Using r2SCAN+D3(BJ)-ATM in the unnamed code, we calculate the maximum gap near the Fermi level of 12 point defects in crystals that contain nitrogen, one at a time, until we find one at 2.587 eV within 0.100 eV.

From earlier calculations, we already know the distance to the site's neighbours of each candidate. The table below lists these values.

| candidate | crystal structure | defect | mean distance to neighbours (Å) |
|---|---|---|---|
| Sc3InN4 | P4/mmm | Cd-doped, cell of 32 atoms | 2.34 |
| CuBC4N4 | P-43m | P-doped, cell of 40 atoms | 1.53 |
| Zn2PN3 | Cmc2_1 | As-doped, cell of 36 atoms | 1.79 |
| Mg2PN3 | Cmc2_1 | As-doped, cell of 36 atoms | 2.16 |
| GaAlN2 | P-4m2 | Si-doped, cell of 32 atoms | 1.78 |
| ScN | rock salt | 3.7% Ti | 2.15 |
| Si3N4 | P31c | Te-doped, cell of 28 atoms | 2.05 |
| GaInN2 | Cm | Ge-doped, cell of 36 atoms | 1.91 |
| Sc4In3N7 | C2/m | Sn-doped, cell of 28 atoms | 2.23 |
| YSc4N5 | C2/m | 4% C | 2.32 |
| AlN | wurtzite | C-doped, +2.4% biaxial strain in the (0001) plane, cell of 48 atoms | 1.98 |
| GaN | wurtzite | 6.25% Re | 2.03 |

For point defects in crystals that contain nitrogen, earlier results point to an opposite trend: a larger distance to the site's neighbours mostly means a smaller maximum gap near the Fermi level. That trend guides our choice.

First up is Sn-doped Sc4In3N7. Its maximum gap near the Fermi level is 1.752 eV.

Too low. The next candidate should have a smaller distance to the site's neighbours, so we pick Te-doped Si3N4, with 2.05 Å, and get 2.498 eV.

That makes this crystal the one we wanted, and the search is done.